At which pressure does the Drude plasma energy of Ta (bcc) reach 9.20 eV, within 0.04 eV? We answer this with PBE calculations in Quantum ESPRESSO 7.5. The accessible settings are restricted to 0, 5, 10 and 20 GPa.

Starting at 0 GPa gives 8.74 eV.

Since the first run used an end setting and fell short, the remaining candidates lie on one side only. The next run, at 10 GPa, gives 9.22 eV.

This is within tolerance of the target, and no further runs are needed.